Goal: find the biaxial strain in the (010) plane at which BN (Fmm2) has a mean nearest-neighbour distance of 1.4852 Å (±0.0030 Å). All runs used rev-vdW-DF2 in VASP. Runs are only available at -2.4, -1.2, 0, +1.2 and +2.4 %.

The first run, at 0 %, gives 1.4491 Å.

Stretching a crystal usually moves its atoms apart. With the current value too low, that points to +2.4 %, and the run there gives 1.4839 Å.

That meets the target of 1.4852 Å within the tolerance, so no further runs are needed.